Target: an ionisation energy of 5.774 eV, within 0.070 eV. Candidates: 14 films with (11-20) faces. Method: WC in SIESTA, one candidate at a time. Structure relaxation was done with PBEsol prior to the calculations listed here.

Earlier calculations give the band gap of every candidate. The values are listed below.

| candidate | crystal structure | film | band gap (eV) |
|---|---|---|---|
| Ga3InC3(11-20) | P-6m2 | 3.4 Å | 0.5 |
| MgCdSeS(11-20) | R3m | 4.2 Å | 2.9 |
| Si2Ge3Sn(11-20) | P3m1 | 8.1 Å, H-capped | 1.2 |
| AlGa2P2N(11-20) | P3m1 | 3.6 Å | 2.2 |
| Ga3AlAs4(11-20) | P3m1 | 4.0 Å | 1.9 |
| Rb2K3Bi5S10(11-20) | – | 10 Å, Rb at the surface | 1.2 |
| GaN(11-20) | wurtzite | 8.0 Å | 1.8 |
| LiTaO3(11-20) | R3c | 7.7 Å | 3.0 |
| AlGaSbAs(11-20) | P3m1 | 6.3 Å | 0.5 |
| GaInN2(11-20) | P3m1 | 5.0 Å | 0.7 |
| GaIn4As5(11-20) | R3m | 4.2 Å | 1.6 |
| CdSnTe2(11-20) | R-3m | 4.4 Å | 0.8 |
| MgCd4Te2Se3(11-20) | R3m | 4.4 Å | 2.4 |
| SnGeSiC(11-20) | R3m | 3.7 Å | 0.8 |

Earlier results for films with (11-20) faces show that those with a larger band gap mostly have a higher ionisation energy. This guides the choice. We start with Ga3AlAs4(11-20). It gives 5.532 eV. This is too low. So a crystal with a larger band gap is next: AlGa2P2N(11-20), with 2.2 eV. It gives 5.692 eV. A straight line through the last two results points to a band gap of about 2.4 eV. So MgCd4Te2Se3(11-20), with 2.4 eV, is next. This gives 5.750 eV. This crystal is the match. The search took three runs.